**LaAlO3 (cubic perovskite): the biaxial strain in the (001) plane required for a given strain normal to the plane**

Calculations with LDA in Quantum ESPRESSO 7.5 were used to find the biaxial strain in the (001) plane at which LaAlO3 (cubic perovskite) has a strain normal to the plane of 1.49 %, within 0.10 %. The answer has to be looked for among -2, -1, +1 and +2 %, since runs are possible at these settings only.

At +2 %, the first run gave -1.37 %.

Because the result so far was too low and a crystal that is stretched in a plane usually gets thinner across it, +1 % was chosen next. It gave -0.69 %.

The last two runs, joined by a straight line, reach the target at about -2.2 %. The run at -2 %, the nearest available setting, gave 1.50 %.

With this result the target of 1.49 % is reached within the tolerance, and the search was ended after three runs.